I looked for one of 11 crystals that contain tin with a formation energy of -1.91 eV/atom within 0.09 eV/atom, calculating the candidates one by one with LDA in SIESTA 5.4.2. For guidance, the table below gives the known mean atomic mass of each candidate.

```json
[
  {"candidate": "SiSnCO6 (P2)", "mean atomic mass (u)": 28.31},
  {"candidate": "HfSnSe2S2 (P-3m1)", "mean atomic mass (u)": 86.54},
  {"candidate": "Sc2Ni2Sn (P4/mbm)", "mean atomic mass (u)": 65.20},
  {"candidate": "MgZn2CdSn2O8 (C2/m)", "mean atomic mass (u)": 45.21},
  {"candidate": "Ge4SnTe4Se (Cm)", "mean atomic mass (u)": 99.86},
  {"candidate": "Nb3Ge2SnC2 (P3m1)", "mean atomic mass (u)": 70.84},
  {"candidate": "SnF2 (fluorite)", "mean atomic mass (u)": 52.24},
  {"candidate": "Mn6InSnC2 (P4/mmm)", "mean atomic mass (u)": 58.72},
  {"candidate": "InCo3Au3Sn (Pmm2)", "mean atomic mass (u)": 125.15},
  {"candidate": "Sn4TeSeS6 (Pm)", "mean atomic mass (u)": 72.81},
  {"candidate": "GeSn2C (R3m)", "mean atomic mass (u)": 80.52}
]
```

Past results for crystals that contain tin show the mean atomic mass and formation energy rising together for the most part, with a higher mean atomic mass generally meaning a higher formation energy. That shaped the order of the search.

First up was Nb3Ge2SnC2, at 0.46 eV/atom.

Too high, so I moved to a crystal with a lower mean atomic mass, namely SiSnCO6 (28.31 u), which gave -1.84 eV/atom.

This crystal fits the target, so no further candidates needed checking.